### PtRh (P4/mmm): biaxial strain in the (110) plane for a specified Fermi velocity

At which biaxial strain in the (110) plane does PtRh (P4/mmm) have a Fermi velocity of 3.86 ×10⁵ m/s, within 0.01 ×10⁵ m/s? This is determined with PW91 calculations in FLEUR. Structural relaxation was done separately, with PBEsol, before these runs. Calculations can be set up at -1.6, 0, +0.8 and +1.6 % and at no other settings.

The first run, at 0 %, gives 3.99 ×10⁵ m/s. The result exceeds the target. A second run at +0.8 %, to find the direction, gives 3.93 ×10⁵ m/s.

From a straight line through the last two points, the target lies near +1.73 %. At +1.6 %, the nearest setting, the result is 3.86 ×10⁵ m/s. This is close enough to 3.86 ×10⁵ m/s. The search is complete.